The question is which share of In replaced by Sc gives InCuO2 (R-3m) a Young's modulus of 109.4 GPa, within 1.0 GPa. It is answered by calculations with r2SCAN, carried out in the unnamed code. Calculations are available only at the following settings: 0, 33.3, 66.7 and 100 %.

Starting at 33.3 %, the result is 111.3 GPa.
This is too high, and one run does not show which way to move, so a second run is made at 0 %. It gives 108.8 GPa.
This value is acceptable, being within the tolerance, and the search concludes with two runs in all.